For Al3Ga5Se6S2 (P3m1), the biaxial strain in the (0001) plane is varied until the minimum direct gap comes within 0.030 eV of 0.656 eV. All runs use LDA in VASP 6.6.1. The crystal structures had been relaxed with PBE+D3(BJ) before these calculations. No setting other than -1, 0, +1 and +2 % is open for a run.

Starting at 0 % gives a value of 0.882 eV. The value is above the target. A second run at +2 % is needed to find the direction. It gives 0.455 eV. A linear estimate from the last two runs puts the target near +1.1 %. The run is made at +1 %, the closest available setting. The result is 0.661 eV. The result of 0.661 eV at +1 % meets the target of 0.656 eV. In total the search needed three runs.